The aim is to find the biaxial strain in the (001) plane that brings the mean nearest-neighbour distance of CrCo2CuO4 (C2/m) to 1.9068 Å within 0.0006 Å. We calculate this with PET-OMat-S in UPET. We compute this quantity only at -1, -0.5, 0, +0.5 and +1 %.

The first run, at 0 %, gives 1.9099 Å. So far the value is too high. The known trend that stretching a crystal usually moves its atoms apart points toward −1 %, and the run there produces 1.9041 Å. A linear estimate from the last two runs puts the target near −0.53 %, so we run at −0.5 %, the closest available setting, and obtain 1.9071 Å. With this value inside the tolerance around the target of 1.9068 Å, the search concludes.